At which biaxial strain in the (0001) plane does the density of GaInS2 (P-6m2) reach 4.24 g/cm³, within 0.01 g/cm³? We answer this with PBE+D3(BJ) calculations in GPAW. Only the settings 0, +1.5, +3 and +4.5 % are available for runs.

The search begins at +3 %, with a result of 4.16 g/cm³.

So far the result is too low. It is known that stretching a crystal usually lowers its density, so 0 % is the next setting to try. It gives 4.32 g/cm³.

The last two runs, joined by a straight line, point to about +1.5 %. The closest setting we can use is +1.5 %, giving 4.24 g/cm³.

With this result inside the tolerance, the search is complete.